**Search over pressure for a target volume per atom of Ta2Nb2CN3 (I4/mmm)**

It is to be determined at which pressure the volume per atom of Ta2Nb2CN3 (I4/mmm) is 10.687 Å³, with a tolerance of 0.020 Å³. CHGNet 0.3.0 calculations in the chgnet package are used for this. For this question, results can be obtained at 0, 2.5, 5, 7.5 and 10 GPa only.

A first run was made at 0 GPa, giving 11.136 Å³. It is known that pressure lowers the volume per atom. As the current value is too high, 2.5 GPa is chosen for the next run, and a value of 11.021 Å³ is obtained. A linear estimate from the last two runs places the target near 9.8 GPa. The closest available setting is 10 GPa, where 10.693 Å³ was obtained. The value is accepted, since it falls within the tolerance of the target. The search ends after three runs.